The aim is to find the strain along [1-100] under uniaxial stress at which CuAu2Sn3 (P-3m1) has a density of 10.674 g/cm³, to within 0.005 g/cm³. Calculations use PBEsol in VASP. Calculations can be done at -2, -1, 0, +1 and +2 % only, which sets the resolution of the answer.

We start at +1 % and obtain 10.657 g/cm³.

The current result is too low, and stretching a crystal usually lowers its density. The search accordingly continues with 0 % and obtains 10.683 g/cm³. Between the neighbouring settings 0 % and +1 %, the result passes 10.674 g/cm³, but neither setting lands within the tolerance. The best available is 0 %, which gives 10.683 g/cm³. Interpolating linearly between the two results gives an estimate of about +0.3 %.